We ask at which biaxial strain in the (0001) plane the strain normal to the plane of SiO2 (P3_121) reaches -0.68 %, within 0.07 %, and answer with BKS calculations in LAMMPS. Here the calculation accepts only a few settings, namely -2.4, -1.2, +1.2 and +2.4 %.

We begin at -2.4 %, which gives 0.74 %. So far the result is too high. We know that a crystal that is stretched in a plane usually gets thinner across it. This points us to -1.2 %, and the run there gives 0.35 %.

If we draw a straight line through the last two results, it hits the target near +2.0 %. At +2.4 %, the nearest setting, we obtain -0.66 %. We are now within the tolerance, so no further run is needed. The search takes three runs in total.